Using PBEsol in VASP, we search for the biaxial strain in the (100) plane at which the electronic permittivity of Ba2HfTiO6 (Amm2) equals 5.210 within 0.020. Calculations can be run at -2.4, -1.2, 0, +1.2 and +2.4 % and at no other settings.

The first run, at 0 %, gives 5.167. This is too low, and one run does not show which way to go, so a second run follows at −1.2 %. It gives 5.264. Neither −1.2 % nor 0 %, adjacent among the available settings, comes within tolerance of the target, although 5.210 lies between their results. The nearer one is 0 % (5.167). Interpolating linearly, the target would be reached at about −0.5 %.